The question addressed here is at which pressure the density of CdTe (zinc blende) comes to 6.134 g/cm³, allowing a deviation of 0.020 g/cm³. Calculations with LDA, run in SIESTA, are used to answer it. Runs can be carried out at 0, 1, 2 and 4 GPa and at no other settings.

Starting at 2 GPa, the value obtained is 6.240 g/cm³.
The result up to here was too high. Given that pressure raises the density, the appropriate next setting was 1 GPa, and it gave 6.130 g/cm³.
That result lies close enough to the target of 6.134 g/cm³, and no further runs were needed.